Lattice parameter c of Y2AgO4 (I4/mmm) as a function of pressure

Y2AgO4 (I4/mmm): vary pressure until the lattice parameter c is 11.233 Å (tolerance 0.030 Å). Calculated with PBEsol using VASP 6.6.1. Runs are available only at 0, 4, 8 and 16 GPa.

Start at 0 GPa. Result: 11.417 Å. Because pressure usually shortens the lattice parameters, a value that is too high calls for a step toward 4 GPa. Run at 4 GPa: 11.251 Å. This is within the tolerance around the target of 11.233 Å, so the search ends here after two runs.